### Screening films with (100) faces for a target surface energy

Task: find which of 10 films with (100) faces has a surface energy of 0.79 J/m², within 0.05 J/m². Surface energy is calculated one candidate at a time with PET-OMAD-S+D3(BJ) in UPET. The table lists the mean nearest-neighbour distance of every candidate, taken from earlier calculations.

| candidate | crystal structure | film | mean nearest-neighbour distance (Å) |
|---|---|---|---|
| ZnCdHgTe3(100) | Imm2 | 6.7 Å | 2.679 |
| AlInP2(100) | Pmn2_1 | 6.0 Å | 2.374 |
| Al4GaSb5(100) | Imm2 | 4.4 Å | 2.613 |
| Zn3Hg2Te5(100) | I-4m2 | 6.6 Å | 2.638 |
| ScNbO4(100) | Pmn2_1 | 10.2 Å | 1.904 |
| ScGaN2(100) | Pmn2_1 | 10.0 Å | 1.935 |
| Ga2InN3(100) | Cmc2_1 | 14.9 Å | 1.943 |
| Ag3PS4(100) | Pmn2_1 | 3.8 Å | 2.164 |
| Zn3Se2S(100) | Cmc2_1 | 5.9 Å | 2.331 |
| Sr2HfTiO6(100) | I4/m | 5.6 Å | 2.004 |

Among films with (100) faces, a larger mean nearest-neighbour distance has mostly gone with a lower surface energy in earlier results. The search uses this to choose candidates.

1. The search starts with ScGaN2(100): surface energy is 1.86 J/m².
2. To bring the value down, Al4GaSb5(100) (mean nearest-neighbour distance 2.613 Å, so larger) is tried: 0.75 J/m².

This is close enough to 0.79 J/m². The crystal sought has been found after two runs.